The pressure giving a lattice parameter c of 11.3202 Å ± 0.0500 Å for MgCd2Sn3O6 (P4mm) is sought. Runs are made with PBE+D3(BJ) in VASP. Calculations can be carried out at 0, 1.5, 3 and 4.5 GPa and at no other settings.

The first run is made at 3 GPa. Result: 11.5618 Å.

The value so far is too high. Since pressure usually shortens the lattice parameters, the next setting was taken on the side this indicates: 4.5 GPa, which gave 11.3288 Å.

This is within the tolerance, and the search ends.